# Screening crystals of space group P1 by band gap

Search across 15 crystals of space group P1. Target band gap: 3.01 eV ± 0.20 eV. Each candidate is run with PBE in VASP. Earlier calculations supply volume per atom for all candidates, listed below.

```
candidate      volume per atom (Å³)
MgZnSiGeN4                     11.3
In4Sb2AsP                      32.1
Mg3ZnGe2Sn2N8                  13.1
BaSr3In4O10                    16.5
NaLi7B4O10                      9.8
Zr2HfTiO8                      11.6
Zr2Zn4SiGeN8                   12.5
Hf3WO8                         11.4
Na2Li2B2O5                     10.5
Ga5Sb2AsP2                     24.7
MgZn3Ge2Sn2N8                  12.9
AlGa2In3Sb6                    33.1
Y2TaNbO8                       12.2
Mg4Hf2SiSnN8                   13.3
Al3In5O12                      10.9
```

Earlier results on crystals of space group P1 show a trend: where volume per atom is larger, band gap is mostly smaller. Candidates are chosen with this in mind.

Starting with NaLi7B4O10, the band gap comes out as 4.48 eV.

Result too high. Next candidate BaSr3In4O10, volume per atom 16.5 Å³, larger than before. Result 0.98 eV.

Linear estimate: volume per atom near 12.6 Å³. Zr2Zn4SiGeN8, at 12.5 Å³, is nearest among those left and gives 2.24 eV.

A straight line through the last two results puts the target at a volume per atom of about 10.1 Å³. Closest remaining: Na2Li2B2O5 (10.5 Å³), giving 4.07 eV.

The last two points, joined by a straight line, reach the target at volume per atom ≈ 11.7 Å³. Next Zr2HfTiO8 (11.6 Å³): 3.13 eV.

This crystal is the one the search was looking for.